## Share of W replaced by Mo required for a target volume per atom in WO3 (ReO3 type)

We want to find the share of W replaced by Mo that brings the volume per atom of WO3 (ReO3 type) to 13.953 Å³, within 0.005 Å³. The volume per atom is calculated with PBE, using the unnamed plane-wave code. Runs are possible at 0, 25, 50, 75 and 100 % and at no other setting.

The first run, at 75 %, gives 13.927 Å³. The value is too low, and a single run does not indicate the direction. A second run at 100 % therefore follows, and it gives 13.903 Å³. A straight line through the last two runs reaches the target at about 48 %. The nearest available setting is 50 %, which gives 13.953 Å³. This is within the tolerance, so the search ends here after three runs.

The runs discussed so far are summarized below, in the sequence in which they were performed.

```
share replaced (%)  volume per atom (Å³)
75                                13.927
100                               13.903
50                                13.953
```